Among 8 crystals of space group P-3m1 that contain bromine, we look for one that reaches a lattice parameter c of 9.829 Å, within 0.040 Å, calculating each candidate with SevenNet-0 in SevenNet 0.13.0. The following table shows the mean atomic mass, known in advance for every candidate.

| candidate | mean atomic mass (u) |
|---|---|
| CsRb2Sn3Br9 | 91.9 |
| Ag3HBr2 | 80.7 |
| Ag3IBr2 | 101.7 |
| Sc3C2Br | 39.8 |
| Ag3Br2Cl | 86.5 |
| Ag3Br2F | 83.7 |
| Ca2PbBr6 | 85.2 |
| Cs2RbSn3Br9 | 95.1 |

Earlier results for crystals of space group P-3m1 that contain bromine show that those with a higher mean atomic mass mostly have a larger lattice parameter c, and this guides the choice of the next candidate.

The first candidate, Cs2RbSn3Br9, gives 10.181 Å.

The result lies above the target. We therefore turn to Ag3Br2Cl, whose mean atomic mass of 86.5 u is lower, and obtain 9.960 Å.

The last two points, on a straight line, place the target near a mean atomic mass of 81.4 u. We choose Ag3HBr2, whose mean atomic mass of 80.7 u comes closest, and obtain 9.816 Å.

This value meets the target of 9.829 Å, so the search has found its crystal.